Here the search runs over 11 crystals that contain magnesium, seeking a band gap of 1.07 eV within 0.10 eV. We compute one candidate at a time, with optB88-vdW in SIESTA 5.4.2.

Earlier calculations give the following values of mean nearest-neighbour distance for the candidates.

| candidate | mean nearest-neighbour distance (Å) |
|---|---|
| La2MgCdAg4 (P4/mmm) | 3.112 |
| Mg2InAgSe4 (I-42m) | 2.612 |
| MgCl2 (R-3m) | 2.531 |
| Mg4SiGe (P4/mmm) | 2.772 |
| MgZnO2 (P-4m2) | 1.993 |
| Mg4SiSn (P4/mmm) | 2.833 |
| RbKMg4As2S2 (C222) | 2.607 |
| MgZn5O6 (R3) | 1.993 |
| CaMgSn2 (P4/mmm) | 3.286 |
| MgI2 (CdI2 type) | 2.962 |
| MgInNi2 (Heusler) | 2.671 |

Among crystals that contain magnesium, a larger mean nearest-neighbour distance has mostly gone together with a smaller band gap in earlier results, and we use this to choose. Our first choice is Mg4SiGe. Its band gap is 0.34 eV. That is too low, so next we take a crystal with a smaller mean nearest-neighbour distance: RbKMg4As2S2, whose mean nearest-neighbour distance is 2.607 Å. It gives 1.05 eV. This is the crystal we were looking for, and the search ends here.